### Finding the biaxial strain in the (010) plane that gives RuWO5 (Amm2) a chosen density

The question is which biaxial strain in the (010) plane brings the density of RuWO5 (Amm2) to 6.351 g/cm³, within 0.008 g/cm³. Runs with CHGNet 0.3.0 in the chgnet package are used to find it. The search is restricted to 0, +0.75, +1.5 and +2.25 %, since runs are possible at these settings alone.

The search begins at 0 %, which gives 6.400 g/cm³.

The last result was too high. The correction follows from the fact that stretching a crystal usually lowers its density. The next run was made at +0.75 %. This gave 6.356 g/cm³.

This result lies within the tolerance, so the search ends here.